The task is to find, among 8 crystals that contain cadmium, one with a formation energy of −0.8287 eV/atom, to within 0.0400 eV/atom. Each candidate needs its own PBEsol calculation in GPAW 26.7.0. Here is the known mean atomic mass of each candidate.

```
candidate      structure  mean atomic mass (u)
MnCd2O4           I4/mmm                 49.11
Cd2Sn4Se3S3         P2/m                 86.06
Mg2Cd4Se3S3         P3m1                 69.28
ZnBeCd4Te4Se2       P3m1                 99.36
Cd7HgTe8              Cm                125.52
K2CdCl2F2         I4/mmm                 42.79
Cd2Re2O7           Fd-3m                 64.48
CdBi2O6             C2/m                 69.60
```

We pick candidates with a simple rule that holds for crystals that contain cadmium: a higher mean atomic mass usually comes with a higher formation energy. For Cd7HgTe8, the first candidate, you obtain −0.3482 eV/atom. To bring the value down, you take ZnBeCd4Te4Se2, with a lower mean atomic mass (99.36 u), and obtain −0.3835 eV/atom. That is too high, so the next candidate has a lower mean atomic mass: CdBi2O6, with 69.60 u. It gives −0.8403 eV/atom. The value is close enough to −0.8287 eV/atom, so this crystal is the answer.